Setting the density of Ta2O5 (Cmmm) by biaxial strain in the (100) plane

At which biaxial strain in the (100) plane does the density of Ta2O5 (Cmmm) come to 7.41 g/cm³, within 0.02 g/cm³? Calculations with PET-MAD-S 1.6 in UPET answer this. Only the settings -2, -1, 0, +1 and +2 % can be run.

Run 1 at 0 %: 7.60 g/cm³. Status: too high. Because stretching a crystal usually lowers its density, the search moves to +1 %, which yields 7.50 g/cm³. The last two runs, joined by a straight line, give an estimate of about +1.9 %. The next run is at +2 %, the nearest setting available, and gives 7.41 g/cm³. This satisfies the tolerance, so no further runs are needed. Total: three runs.